Calculations with Tersoff in LAMMPS were used to find the shear strain between [100] and [001] that brought the mean nearest-neighbour distance of SiGe3 (P-4m2) to 2.4074 Å, within 0.0010 Å. Runs were possible only at 0, +1.5, +3 and +4.5 %.

The first run, at 0 %, gave 2.4159 Å. The result of the first run, made at an end of the range of settings, was too high. That left only the settings on one side. +1.5 % was tried next and gave 2.4102 Å. Still short of the target after a step in the right direction, so the setting was moved on to +3 %. Result: 2.4048 Å. No setting met the target of 2.4074 Å. The neighbouring settings +1.5 % and +3 % bracketed it, but neither result was within the tolerance. The closest was +3 %, with 2.4048 Å. A straight line between the two results reached the target at about +2.3 %.